# Adjustment of the minimum direct gap of MgSnN2 (P3m1) through the biaxial strain in the (0001) plane

The aim is to identify the biaxial strain in the (0001) plane for which the minimum direct gap of MgSnN2 (P3m1) equals 0.578 eV to within 0.010 eV. This is addressed by calculations with VASP at the HSE03 level. Structural relaxation was carried out with PBE before the calculations reported here. Runs can be carried out at -3, -2, -1 and 0 % and at no other settings.

The initial run is performed at -3 % and gives 0.639 eV. With the first run placed at the extreme setting and its value too high, all remaining candidates lay on one side. Of these, -1 % was calculated next and yielded 0.510 eV. A straight line through the last two results reaches the target at about -2.1 %. The nearest available setting, -2 %, gives 0.580 eV. This result meets the target within the tolerance. The search was accordingly concluded, three runs having been made in all.

In the following table, every run described above is reported in the order of execution.

```
strain (%)  minimum direct gap (eV)
-3                            0.639
-1                            0.510
-2                            0.580
```